This section describes how I searched for the thickness of a film with (101) faces at which the density of states near the Fermi level of Hf2Ge (I4/mcm) equals 1.08 states/eV per atom within 0.02 states/eV per atom, with calculations at the LDA level in SIESTA 5.4.2. The structures used here are those obtained from an earlier relaxation with r2SCAN. Only 4.1, 6.1, 8.2 and 10.2 Å can be used as settings.

I started at 6.1 Å, which gives 0.95 states/eV per atom. The first result lies below the target. To find out which way to go, I made a second run at 4.1 Å and obtained 1.08 states/eV per atom. That is close enough to the target of 1.08 states/eV per atom, and no further runs were needed.